# Screening crystals of space group C222_1 for a wanted band gap

Here the search is over 10 crystals of space group C222_1 for a band gap of 5.82 eV, allowing 0.20 eV. The calculations are done one at a time with r2SCAN in VASP. The atomic positions and cell shapes were taken from a prior PBEsol relaxation.

The table below lists the mean atomic mass of each candidate, which is known in advance.

\begin{tabular}{lr}
\hline
candidate & mean atomic mass (u) \\
\hline
GeO2 & 34.9 \\
LaGaSb2 & 113.0 \\
SnO2 & 50.2 \\
La3TaO7 & 64.5 \\
MgZnCdS3 & 49.7 \\
LaP3O9 & 28.9 \\
Na2ZnPbO4 & 47.8 \\
Na2ZnSnO4 & 36.8 \\
SiO2 & 20.0 \\
ZnCdHgSe3 & 102.5 \\
\hline
\end{tabular}

In crystals of space group C222_1, the mean atomic mass and band gap have tended to move in opposite directions in earlier results: a higher mean atomic mass mostly means a smaller band gap. That guides the search. The first candidate is SnO2, with a band gap of 2.72 eV. Too low, so the next choice is SiO2, whose mean atomic mass is lower at 20.0 u. The result is 6.23 eV. Fitting a straight line to the last two results suggests a mean atomic mass of about 23.5 u. Among the remaining candidates, LaP3O9 (28.9 u) is nearest, and it gives 5.83 eV. That is within tolerance, so this crystal is the answer to the search.